**Working out the biaxial strain in the (0001) plane needed for a given band gap in Zr3Ge3N8 (R3)**

We used GPAW with r2SCAN to work out which biaxial strain in the (0001) plane gave Zr3Ge3N8 (R3) a band gap of 2.376 eV, allowing 0.020 eV either way. Only the settings -2, -1, 0, +1 and +2 % are admissible for the calculations.

To begin with we ran at −1 %, and the result was 2.688 eV. That was too high, and from one run we could not tell which way to move, so we ran a second one at 0 %. It gave 2.604 eV. The linear estimate from the last two runs put the target at about +2.7 %, so we went to +2 %, the nearest available setting. That gave 2.369 eV. That landed within the tolerance, which ended the search.